**A crystal with the wanted transverse speed of sound, picked from crystals of space group C2/c**

Which of these 14 crystals of space group C2/c has a transverse speed of sound of 2.398 km/s, give or take 0.100 km/s? We work through them one by one with PET-OMAD-S runs in UPET. The mean atomic mass of each candidate is already known:

```
candidate   mean atomic mass (u)
ScTaO4                      48.3
Si5Sn3                      62.1
YNbO4                       41.0
Sr2Ca                       71.8
Ti3CN2                      30.6
TaNbC2                      74.5
Sc3Ga2InN6                  39.4
K2Bi4S7                     87.6
ScBiS2                      79.5
Al5Cu6                      46.9
LaNbO4                      49.3
Hf4CN3                      96.0
AlInS2                      51.5
Li3HF2                      10.0
```

Earlier work on crystals of space group C2/c suggests a rule of thumb: where the mean atomic mass is higher, the transverse speed of sound is mostly lower. We follow it here. ScTaO4 goes first and gives 2.958 km/s. Too high, so we chose AlInS2, with a higher mean atomic mass of 51.5 u. It gives 1.766 km/s. Too low, so we chose LaNbO4, with a lower mean atomic mass of 49.3 u. It gives 2.441 km/s. This one fits 2.398 km/s within the tolerance, so the search ends here after three runs.